## The density across crystals of space group Pmmm and the choice of a candidate

The task is to identify, among 15 crystals of space group Pmmm, a crystal whose density equals 4.97 g/cm³ within 0.30 g/cm³. Calculations are performed with PBEsol in the unnamed code for one candidate at a time.

The following table lists the mean atomic mass of each candidate, which is already known.

| candidate | mean atomic mass (u) |
|---|---|
| ZrTi3Si4 | 43 |
| Al3Ni | 35 |
| MnFe2Ni5Pt4 | 103 |
| CoCuAgSn | 87 |
| Ba2SmCu3O7 | 56 |
| Pb6Te3SeS2 | 147 |
| Si3GeO8 | 24 |
| MnFe3Pd2Pt2 | 103 |
| TiTaSi2 | 71 |
| Fe2CoNi4Pd | 64 |
| HfTaSi2 | 104 |
| NiCuPdSn | 87 |
| MnInNiRh | 83 |
| Al6Cu5Ag | 49 |
| Al4NiPtIrRu | 82 |

For crystals of space group Pmmm, earlier results indicate that a higher mean atomic mass mostly comes with a higher density, so the next candidate is picked accordingly.

As the first candidate we take Fe2CoNi4Pd. Its density comes out at 9.48 g/cm³. The result is above the target, so we continue with Si3GeO8, a candidate with a lower mean atomic mass (24 u), and obtain 4.78 g/cm³. That agrees with the target of 4.97 g/cm³ closely enough, so this is the crystal in question, and the search stops.